At which biaxial strain in the (010) plane does HfGeO4 (Cmmm) attain a band gap of 1.69 eV, within 0.02 eV? PBE calculations in ABINIT address this. Before the present calculations, each structure was relaxed with PBEsol. Within this study, simulations are restricted to -2.4, -1.6, -0.8 and 0 %.

The first run, at -2.4 %, gives 2.04 eV.

Here the first setting, taken from one end of the range, gave too high a result. Consequently, the search moves to -1.6 %, which gives 1.93 eV.

A straight line through the last two runs reaches the target near +0.15 %. The nearest available setting, 0 %, gives 1.70 eV.

This value is within the tolerance, and the search stops here after three runs.